The search covers 12 crystals that contain aluminium. The goal is a band gap of 0.43 eV, within 0.08 eV. One by one, candidates get a PBEsol calculation in GPAW 26.7.0. A separate method, r2SCAN, was used earlier to relax the crystal structures.

Here are the candidates with their mean atomic mass, which is already known.

```
candidate     structure  mean atomic mass (u)
Al5W             P6_322                  53.1
AlGa4InN6            P3                  42.1
Al3InN4              Pm                  31.5
AlGa2P3              Cc                  43.2
Al4As3P            Amm2                  45.5
Al2SiO5            Cmcm                  20.3
Al2SbP              R3m                  51.7
GaAlP2            P-4m2                  39.7
AlGa3Sb4          P-43m                  90.4
Al2RhRu          P4/mmm                  64.5
Al3Ga5C6             Pm                  35.8
Al2Ga2SbAs2P         C2                  62.0
```

Earlier results for crystals that contain aluminium show a pattern. Those with a higher mean atomic mass mostly have a smaller band gap. This guides the choice of the next candidate. The search begins with Al5W. The calculation gives 0.00 eV. Too low. Al4As3P has a lower mean atomic mass, namely 45.5 u, so it comes next. It gives 1.21 eV. A straight line through the last two results puts the target at a mean atomic mass of about 50.4 u. Of the crystals left, Al2SbP comes closest, at 51.7 u. It gives 0.39 eV. So the search has found its crystal. It took three runs.